Picking one of the crystals that contain nitrogen by its effective hole mass

The question here is which of 14 crystals that contain nitrogen has an effective hole mass of 1.665 mₑ, within 0.050 mₑ. The effective hole mass is calculated with PBE in Quantum ESPRESSO, one candidate at a time. I should mention that the geometries were relaxed with PBEsol before these calculations were done.

The table below lists the band gap for each candidate, taken from earlier calculations.

| candidate | structure | band gap (eV) |
|---|---|---|
| ZnSiN2 | R3m | 0.738 |
| Sc5GaN6 | P-6m2 | 1.010 |
| Y2GaBN4 | P3m1 | 0.799 |
| ZrSi4GeN8 | Pm | 2.592 |
| Lu3InN4 | P4/mmm | 0.589 |
| Si3Ge3N8 | R-3m | 2.680 |
| Sc2AlInN4 | Cm | 1.344 |
| ZrSi4GeN8 | F-43m | 2.915 |
| Al6P5N | P31m | 1.515 |
| AlN | wurtzite | 4.165 |
| Al2PN | Cm | 0.383 |
| Y2GaN3 | I4/mmm | 0.698 |
| YScN2 | P3m1 | 1.254 |
| Al2GaIn3N6 | P31m | 0.798 |

What helps here is that, for crystals that contain nitrogen, earlier results show a larger band gap mostly going with a larger effective hole mass. I picked candidates on that basis.

The first calculation, for Al2PN, gave 0.456 mₑ. The value is too low, so the next choice was ZrSi4GeN8 (F-43m), whose band gap is larger at 2.915 eV. It came out at 1.639 mₑ. Since that is close enough to 1.665 mₑ, this crystal is the one the search was meant to find, and the search ends after two runs.